### Selecting from crystals of space group P-3m1 by band gap

Among 9 crystals of space group P-3m1, one with a band gap of 1.939 eV within 0.070 eV is sought. PBE0@PBE calculations in GPAW 26.7.0, one candidate at a time. Prior structure relaxation: rev-vdW-DF2.

Candidates and their known mean atomic mass:

```
candidate  mean atomic mass (u)
SnSeS                        77
MgB2H8                        5
HfSeS                        97
WSeS                         98
ZrSeS                        67
CdGe2I6                     113
MoTeSe                      101
GeBi4Te7                    150
Y2Ge2Te5                    107
```

In earlier results for crystals of space group P-3m1, mean atomic masses and band gaps mostly move in opposite directions: a higher mean atomic mass usually means a smaller band gap. This guides the choice. The first candidate, HfSeS, gives 2.051 eV. The result is too high, which points to a higher mean atomic mass. The next candidate is therefore WSeS, with a mean atomic mass of 98 u, and it gives 1.951 eV. Close enough to 1.939 eV, so this is the crystal sought.